**Finding the biaxial strain in the (110) plane that gives TiN (rock salt) a set density**

Find, with GFN1-xTB in tblite, the biaxial strain in the (110) plane that gives TiN (rock salt) a density of 5.63 g/cm³ within 0.01 g/cm³. The available settings are -0.5, 0, +0.5 and +1 %, and no others.

Start at 0 %, which gives 5.60 g/cm³. The value is too low. Since stretching a crystal usually lowers its density, the next setting is -0.5 %, which gives 5.63 g/cm³. This lies within the tolerance. Done after two runs.